Given 15 crystals that contain hafnium, we look for one whose exciton binding energy equals 0.70 eV within 0.03 eV, calculating candidates one by one with G0W0+BSE in VASP. Structural relaxation was carried out separately, with r2SCAN, prior to these calculations.

From earlier calculations, the candidates have the following refractive index at 589 nm with excitons:

```
candidate  structure  refractive index at 589 nm, with excitons
HfO2        P4_2/nmc                                      2.148
HfSnS4           I-4                                      2.378
ZrHf2TiO8       Immm                                      2.215
HfSiO4         F-43m                                      1.583
Hf2CN4         P-3m1                                      2.537
ZrHf2TiO8       C2/m                                      2.175
Ba2HfTiO6       P4mm                                      2.179
Ca3HfTiO7       I4mm                                      2.075
Ba2HfTiO6      Fm-3m                                      2.283
Ca3ZrHfO7       I4mm                                      1.970
BaCaHf2O6     P4/mmm                                      2.037
SrHfO3        I4/mcm                                      1.983
HfO2          Pca2_1                                      2.236
HfZnO3           R-3                                      2.102
Li2HfF6        P-31m                                      1.501
```

Among crystals that contain hafnium, a higher refractive index at 589 nm with excitons mostly goes with a smaller exciton binding energy, according to earlier results. The search uses this rule.

The first candidate is Ba2HfTiO6 (Fm-3m). Its exciton binding energy comes out as 0.61 eV.

This is too low, so a crystal with a lower refractive index at 589 nm with excitons is tried next: ZrHf2TiO8 (Immm), whose refractive index at 589 nm with excitons is 2.215. It gives 0.68 eV.

The condition is satisfied, and the search is complete after two runs.